**Target effective electron mass in crystals that contain boron: a candidate search**

Among 11 crystals that contain boron, one with an effective electron mass of 0.542 mₑ (within 0.030 mₑ) is sought. Candidates are calculated one after the other with PBE+D3(BJ) in Quantum ESPRESSO 7.5.

Earlier calculations provide minimum direct gap for all candidates, as summarised below.

| candidate | structure | minimum direct gap (eV) |
|---|---|---|
| AlB5N6 | R32 | 3.8 |
| AlB2PN2 | Cm | 1.9 |
| AlGaB2N4 | P-6m2 | 2.3 |
| LiBH8O7 | P-1 | 4.1 |
| GaB3AsN3 | Cm | 0.4 |
| AlB2N3 | P6_3/mmc | 2.4 |
| B2PN | Cmm2 | 0.9 |
| GaBP2 | R3m | 1.2 |
| AlBN2 | P-3m1 | 2.1 |
| MgB2I8 | P-3m1 | 0.9 |
| Al2B4SbN5 | Amm2 | 0.6 |

Earlier results for crystals that contain boron indicate that those with a larger minimum direct gap mostly have a larger effective electron mass, and the choice was guided by this. The search begins with AlB5N6. Its effective electron mass comes out as 1.018 mₑ. The value is too high. A candidate with a smaller minimum direct gap, AlB2N3 at 2.4 eV, was calculated next and yields 0.727 mₑ. A straight line through the last two results puts the target at a minimum direct gap of about 1.5 eV. Of the remaining candidates, GaBP2 comes nearest (1.2 eV), and it gives 0.320 mₑ. From a straight line through the two most recent results, a minimum direct gap of about 1.9 eV is expected to meet the target. AlB2PN2, with 1.9 eV, is nearest among those left and yields 0.663 mₑ. The search is concluded without a match. Based on the results so far and the selection rule used, the sought crystal should have a minimum direct gap between 1.2 eV and 1.9 eV, but none of the untried candidates falls in that range. The closest result, 0.663 mₑ, was obtained for AlB2PN2.